Here the target is a volume per atom of 10.840 Å³ for Ga2O3 (C2/m), within 0.010 Å³, and the quantity we vary is the strain along [010] under uniaxial stress. Calculations are done with TPSS in VASP 6.6.1. Keep in mind that calculations are available only at 0, +1.2, +2.4 and +3.6 %, so the answer has to be one of these settings.

Starting at 0 %, we find 10.748 Å³. So far the result is too low. Recall that stretching a crystal usually gives it more volume. Following that, we try +2.4 % next and obtain 10.862 Å³. The results at 0 % and +2.4 % lie on either side of the target. A run at +1.2 %, between the two, gives 10.806 Å³. Neither +1.2 % nor +2.4 % gives a result within the tolerance, although the target of 10.840 Å³ lies between them and they are adjacent settings. The closest result is the one for +2.4 %, namely 10.862 Å³. A straight-line estimate between the two places the target at about +1.9 %.